I looked for a crystal among 11 crystals of space group P-3m1 that contain nitrogen with a density of 9.86 g/cm³, within 0.20 g/cm³, calculating the density for one candidate at a time with LDA in VASP 6.6.1. The following table lists the mean atomic mass of each candidate, which was known before the search.

| candidate | mean atomic mass (u) |
|---|---|
| ZrHfN2 | 74 |
| YSc5N6 | 33 |
| HfTi2CN2 | 52 |
| Nb2VCN2 | 46 |
| Zr2HfN3 | 67 |
| Ga2InN3 | 49 |
| Al2InN3 | 35 |
| AlGa2N3 | 35 |
| Sc5GaN6 | 32 |
| NbCrMo2N4 | 49 |
| TaNb2CN2 | 68 |

To choose among the candidates, I relied on earlier results for crystals of space group P-3m1 that contain nitrogen: in these, the density is mostly higher where the mean atomic mass is higher.

1. The density of Sc5GaN6, the first candidate, is 4.93 g/cm³.
2. Since the result falls short of the target, the next candidate has a higher mean atomic mass. I took TaNb2CN2 (68 u) and obtained 10.53 g/cm³.
3. From a linear estimate based on the last two results, the target corresponds to a mean atomic mass near 64 u. The closest remaining candidate is Zr2HfN3, with 67 u. Its result is 9.73 g/cm³.

The search therefore ends here, with this crystal as the one sought.